# The pressure that gives Hf2Pb2N3F3 (Pmmm) a chosen lattice parameter a

Runs with PBE in the unnamed code determine the pressure at which Hf2Pb2N3F3 (Pmmm) has a lattice parameter a of 3.9305 Å, within 0.0090 Å. Runs are possible at 0, 4, 8, 12 and 16 GPa only.

At 0 GPa, the first calculation gives 4.1109 Å. So far the result is too high, and pressure usually shortens the lattice parameters. The next run therefore uses 4 GPa and yields 4.0590 Å. The last step moved the right way but not far enough, so the next run goes further, to 8 GPa. It gives 4.0119 Å. A linear estimate from the last two runs puts the target near 14.9 GPa. The run at 16 GPa, the closest setting available, gives 3.9274 Å. With this result inside the tolerance, the search concludes after four runs.

The following table gives all runs in the order in which they were made.

```json
[
  {"pressure (GPa)": 0, "a (Å)": 4.1109},
  {"pressure (GPa)": 4, "a (Å)": 4.0590},
  {"pressure (GPa)": 8, "a (Å)": 4.0119},
  {"pressure (GPa)": 16, "a (Å)": 3.9274}
]
```